Finding the pressure at which Na3LiZn2S4 (Imm2) reaches the wanted mean nearest-neighbour distance

This report tracks a search for the pressure that brings the mean nearest-neighbour distance of Na3LiZn2S4 (Imm2) to 2.300 Å within 0.008 Å, using PBEsol in GPAW 26.7.0. At present, runs can be done only at 0, 5, 10 and 20 GPa.

The first result, at 0 GPa, is 2.466 Å. The value so far is too high. Since pressure usually brings the atoms closer together, the next run used 10 GPa, which gave 2.357 Å. The last two runs, joined by a straight line, point to about 15.2 GPa. The nearest setting available is 20 GPa, which gives 2.299 Å. This is within tolerance of the target, so the search ends.